The question addressed here is what pressure gives ZnS (wurtzite) a lattice parameter a of 3.7095 Å, allowing a deviation of 0.0050 Å. It is answered by calculations with PET-OMAD-S in UPET 0.3.1. Only the following settings can be computed: 0, 2.5, 5 and 7.5 GPa.

Starting at 2.5 GPa, the calculation returns 3.7434 Å. So far the value is too high. It is known that pressure usually shortens the lattice parameters. The search therefore continues with 7.5 GPa, and the result is 3.6776 Å. According to a straight line through the last two values, the target should be met at roughly 5.1 GPa. The run at 5 GPa, the nearest setting available, gives 3.7089 Å. This result is close enough to the target, within the stated tolerance, and the search ends at this point.